**Search over share of Pb replaced by Sn for the longitudinal speed of sound of PbTe (rock salt)**

This search looks for the share of Pb replaced by Sn that gives PbTe (rock salt) a longitudinal speed of sound of 3.081 km/s, with a tolerance of 0.020 km/s. All runs use PET-OMAD-S in UPET. The available settings are limited to 0, 25, 50, 75 and 100 %.

At 0 %, the first result is 2.816 km/s. The starting setting lay at the limit of the range, and its value was below the target. All remaining candidates lay on one side of it. 25 % was tried next and gave 3.017 km/s. Continuing in the same direction, the next run at 50 % gives 3.084 km/s. This meets the target of 3.081 km/s within the tolerance, and the search stops after three runs.

The table below lists all runs described above, in the order in which they were made.

```
share replaced (%),longitudinal speed of sound (km/s)
0,2.816
25,3.017
50,3.084
```